This search asks which of 10 crystals that contain tantalum reaches a density of 5.228 g/cm³, with a tolerance of 0.050 g/cm³. The calculations use SevenNet-l3i5+D3(BJ) in SevenNet 0.13.0 and treat the candidates one by one.

The table below gives the mean atomic mass of each candidate, a value we already know before the search begins.

\begin{tabular}{lr}
\hline
candidate & mean atomic mass (u) \\
\hline
Ca2TaAlO6 (P4/mmm) & 38.41 \\
NaLiTa2O6 (P4/mmm) & 48.78 \\
KNaTa2O6 (P4/mmm) & 52.00 \\
TaNbAl2O8 (Cm) & 37.98 \\
YTaO4 (C2/c) & 55.64 \\
Na2TaNbO6 (P4mm) & 41.58 \\
NaMg2Ta3O10 (P4/mmm) & 48.40 \\
NaTa3Zn2O10 (P4/mmm) & 53.54 \\
ScTaO4 (I-4m2) & 48.32 \\
ScTi2TaO8 (I-4) & 37.47 \\
\hline
\end{tabular}

To choose among the candidates, we rely on earlier results for crystals that contain tantalum. In those, a higher mean atomic mass has mostly been accompanied by a higher density.

The first candidate is NaMg2Ta3O10, and the calculation gives a density of 5.731 g/cm³.

This is too high, so we next try a crystal with a lower mean atomic mass: Na2TaNbO6, whose mean atomic mass is 41.58 u. It gives 5.465 g/cm³.

The result is too high. Following our rule, we turn to TaNbAl2O8, which has a lower mean atomic mass of 37.98 u, and obtain 5.261 g/cm³.

This crystal therefore meets the target of 5.228 g/cm³ within the tolerance, and the search stops after three runs.